The goal was to identify which of 11 crystals that contain selenium has a minimum direct gap of 1.2 eV to within 0.1 eV. For this purpose, the minimum direct gap was calculated with LDA in GPAW 26.7.0, one candidate after another. All calculations were performed on structures that had previously been relaxed with r2SCAN.

For all candidates, the mean atomic mass is available in advance and is summarized below.

| candidate | mean atomic mass (u) |
|---|---|
| SnPb2Te2Se (P-3m1) | 144.5 |
| GaInTeSe (Ima2) | 97.8 |
| GaTlSe2 (I4/mcm) | 108.0 |
| Mg2SeS (R-3m) | 39.9 |
| LiAlSe2 (I-42d) | 48.0 |
| K5LiSe3 (P-62m) | 48.8 |
| LuAgSe2 (P2_12_12_1) | 110.2 |
| K5AgSe3 (P-62m) | 60.0 |
| LaCuSe2 (R-3m) | 90.1 |
| ScAl2InSe6 (Cm) | 68.8 |
| LiInSe2 (I4_1/amd) | 69.9 |

Among crystals that contain selenium, earlier results indicate that a higher mean atomic mass is mostly accompanied by a smaller minimum direct gap. This relation was used to select the next candidate. We began with LaCuSe2, for which the calculation yields 2.1 eV. As the value lies above the target, the search continued with LuAgSe2, which has a higher mean atomic mass of 110.2 u and gives 1.1 eV. LuAgSe2 meets the target with 1.1 eV, after two runs in total.